Among 10 crystals with the antifluorite structure, the one with a transverse speed of sound of 1.55 km/s, within 0.06 km/s, is sought. The transverse speed of sound is calculated for one candidate at a time, with PBEsol in Quantum ESPRESSO. The mean atomic mass of each candidate is available beforehand. It is shown here.

| candidate | mean atomic mass (u) |
|---|---|
| Na2Se | 42 |
| Ga2Pd | 82 |
| Ca2Sn | 66 |
| K2Se | 52 |
| Rb2O | 62 |
| Ga2Hg | 113 |
| Li2Se | 31 |
| Cu2C | 46 |
| Rb2Se | 83 |
| Ti2Ni | 51 |

Among crystals with the antifluorite structure, a higher mean atomic mass has mostly been found together with a lower transverse speed of sound. The choice of candidates is guided by this. The search begins with Cu2C. It gives 3.09 km/s. Too high a value is found. Next comes Rb2Se, whose mean atomic mass is higher, at 83 u. The result is 1.46 km/s. A straight line through the last two results puts the target at a mean atomic mass of about 81 u. Of the crystals left, Ga2Pd comes nearest, with 82 u. It gives 1.54 km/s. This crystal is accordingly the one looked for, and no further crystals are examined.